Which of 13 crystals of space group C2/m has a formation energy of -1.9756 eV/atom, to within 0.0800 eV/atom? To answer this, the formation energy is calculated for individual candidates in turn, using PBE in GPAW. The table below lists the known mean atomic mass for each candidate.

| candidate | mean atomic mass (u) |
|---|---|
| Pt4Ge3 | 143 |
| K2AuF4 | 50 |
| Bi8Te3Se3 | 164 |
| TaNb3C2N2 | 64 |
| CuInS2 | 61 |
| Ge8Te3Se2S3 | 76 |
| Al2Ga3Fe5 | 54 |
| HfTiMo2C4 | 58 |
| LaLuTl2S4 | 106 |
| Ta3Nb2C5 | 79 |
| Mg3HgF8 | 35 |
| TaNbW2 | 160 |
| CoPt | 127 |

The selection relies on a trend seen in earlier results for crystals of space group C2/m: those with a higher mean atomic mass mostly have a higher formation energy. The search begins with TaNbW2. Its formation energy is calculated as -0.0552 eV/atom. The result lies above the target, so TaNb3C2N2 is taken next because of its lower mean atomic mass of 64 u. It gives -0.8468 eV/atom. With the result too high, a candidate with a lower mean atomic mass is selected, namely Mg3HgF8 at 35 u. It yields -2.9657 eV/atom. The linear estimate based on the last two results corresponds to a mean atomic mass of approximately 49 u. The next candidate is therefore K2AuF4, with 50 u, which gives -1.8903 eV/atom. The results to date indicate that the sought crystal would have its mean atomic mass in the range 35 u to 50 u. This follows from the rule that directed the search. Of the candidates still untried, none falls within this range. The best result obtained was -1.8903 eV/atom, for K2AuF4.